**Setting the volume per atom of Li2ZrMoO6 (R3) by adjusting the pressure**

This page records a search for the pressure at which the volume per atom of Li2ZrMoO6 (R3) comes to 10.16 Å³, with a tolerance of 0.03 Å³. All runs use PET-OMAD-S in UPET 0.3.1. The runs are restricted to 0, 2.5, 5 and 7.5 GPa. No other settings can be used.

The search begins with a run at 0 GPa, giving 10.63 Å³. So far the result is too high, and we know that pressure lowers the volume per atom. That points to 2.5 GPa as the next setting. It gives 10.39 Å³. A straight line through the last two runs reaches the target at about 4.9 GPa. The nearest available setting is 5 GPa, which gives 10.18 Å³. This meets the target of 10.16 Å³ within the tolerance, so no further runs are needed.